Using PET-MAD-S 1.6 in UPET, we look for the pressure at which Ti2SN2 (Cmc2_1) has a lattice parameter c of 5.231 Å, give or take 0.020 Å. The workflow supports runs at 0, 2, 4 and 8 GPa and at no other settings.

At 0 GPa, the first run gives 5.348 Å. The value so far is too high. Since pressure usually shortens the lattice parameters, the next setting to try is 4 GPa, which gave 5.186 Å.

A straight line through the last two runs reaches the target at about 2.9 GPa. The nearest available setting is 2 GPa, which gives 5.262 Å. The target of 5.231 Å lies between the results for 2 GPa and 4 GPa, which are neighbouring settings, but neither is within the tolerance. The closer one is 2 GPa, with 5.262 Å. A straight line between the two results reaches the target at about 2.8 GPa.